Finding the number of layers that gives GaInSe2 (P-3m1) the wanted band gap

Using PBE0@PBE in GPAW 26.7.0, we look for the number of layers at which the band gap of GaInSe2 (P-3m1) equals 3.0 eV to within 0.1 eV. We did not relax the structures again, since they had already been relaxed with PBE+D3(BJ). Keep in mind that calculations are available only at 1, 2, 3 and 4 layers, so the answer has to be one of these settings.

We start at 3 layers and obtain 2.0 eV. Since the result lies below the target and a single run shows no trend, we add a run at 4 layers. It gives 1.9 eV. The last step went the wrong way, so we try 2 layers, on the other side. This gives 2.3 eV. Since the last step helped but did not reach the target, we push on to 1 layer and get 3.0 eV. This is within the tolerance, so the search stops here.